Our aim was to tune the biaxial strain in the (001) plane until the band gap of HfO2 (P2_1/c) came within 0.008 eV of 4.037 eV. All runs were done in SIESTA with PW91. Before these calculations, the crystal structures had been relaxed with PBE. Our choice was restricted to the settings we could actually run, which were -1.5, -0.75, 0, +0.75 and +1.5 %.

The first run, at +1.5 %, gives 3.878 eV. The value from the first run, at the extreme setting, was too low. With only one direction left to go, we moved on to 0 %. This run gave 3.943 eV.

A linear estimate based on the last two runs gives about -2.17 %. We ran -1.5 %, as close to that as possible, and obtained 4.040 eV. This meets the target of 4.037 eV within the tolerance, which ends the search.